The aim is to find the biaxial strain in the (001) plane at which the band gap of YGaN2 (P-4m2) reaches 0.45 eV, within 0.01 eV. Calculations with PBEsol in SIESTA are used to answer this. Calculations are available only at the settings -3, -2, -1 and 0 %.

A first calculation at 0 % gives a value of 0.37 eV.

The result of the first run, made at an end of the range, is too low. Only settings on one side are left, and -2 % comes next, giving 0.45 eV. Since this value is within the tolerance of the target value, no further runs are needed.